Which of 11 crystals that contain sulfur has a minimum direct gap of 3.19 eV, within 0.10 eV? The minimum direct gap is calculated for one candidate at a time with PBE in Quantum ESPRESSO. The candidates and their formation energy, as found in earlier calculations, are as follows.

| candidate | formation energy (eV/atom) |
|---|---|
| Zn5Cd2SeS6 (R3m) | -0.719 |
| Y2SO2 (P-3m1) | -3.215 |
| MgZn7S8 (P3m1) | -0.886 |
| MgZn3S4 (Cm) | -0.971 |
| Al2CdS4 (I-4) | -0.980 |
| NaReS4 (I4_1/amd) | -0.400 |
| Ge6Te3Se2S (C2/m) | -0.125 |
| Zn5Te2S3 (I-4m2) | -0.620 |
| Sr2SI2 (Ibam) | -1.883 |
| Cd3Se2S (Imm2) | -0.624 |
| Zn4SeS3 (P3m1) | -0.777 |

Among crystals that contain sulfur, a higher formation energy has mostly gone with a smaller minimum direct gap in earlier results, and the search uses this as a guide.

The first candidate is Y2SO2, with a minimum direct gap of 3.36 eV. Too high, so Sr2SI2 is tried next, with a higher formation energy of -1.883 eV/atom. Its result is 3.16 eV. This is the crystal the search was looking for, found after two runs.